The aim is to find the pressure at which the electronic permittivity of CaClF (P4/nmm) reaches 3.23, to within 0.01. Calculations with LDA in Quantum ESPRESSO 7.5 are used for this. All structures were relaxed with PBEsol before these calculations. The choice of setting is confined to 0, 2.5, 5 and 10 GPa.

A first run at 0 GPa yields 3.18. Because the opening run sat at an extreme of the range and fell short, the search can move in one direction only. 5 GPa is next and yields 3.28. By a linear estimate the target lies at about 2.5 GPa. The nearest setting is 2.5 GPa, and it returns 3.23. This is within the tolerance, so the search ends.